## Which of the crystals of the Cu3Au type that contain osmium has the wanted lattice parameter a?

Which of these 14 crystals of the Cu3Au type that contain osmium has a lattice parameter a of 4.073 Å, within 0.040 Å? To answer that, the candidates were calculated one at a time with PBE in VASP. The table below gives the mean atomic mass of each candidate, which was known in advance.

| candidate | mean atomic mass (u) |
|---|---|
| Os3N | 146.2 |
| OsSb3 | 138.9 |
| Li3Os | 52.8 |
| Os3Cl | 151.5 |
| Ag3Os | 128.5 |
| BaOs3 | 177.0 |
| ZnOs3 | 159.0 |
| Ni3Os | 91.6 |
| Al3Os | 67.8 |
| TlOs3 | 193.8 |
| AuOs3 | 191.9 |
| OsH3 | 48.3 |
| OsC3 | 56.6 |
| CsOs3 | 175.9 |

Earlier results for crystals of the Cu3Au type that contain osmium show that those with a higher mean atomic mass mostly have a larger lattice parameter a. That gives a sensible way to choose which candidate to try.

The first candidate is OsSb3, and its lattice parameter a comes out at 4.476 Å. Too high, so the next choice is a crystal whose mean atomic mass is lower. That is Ni3Os, at 91.6 u, and it comes out at 3.610 Å. A linear estimate from the last two runs gives a mean atomic mass of roughly 116.9 u. The nearest crystal still available is Ag3Os (128.5 u), with a result of 4.067 Å. This is close enough to the target of 4.073 Å, so the search ends here, after three runs.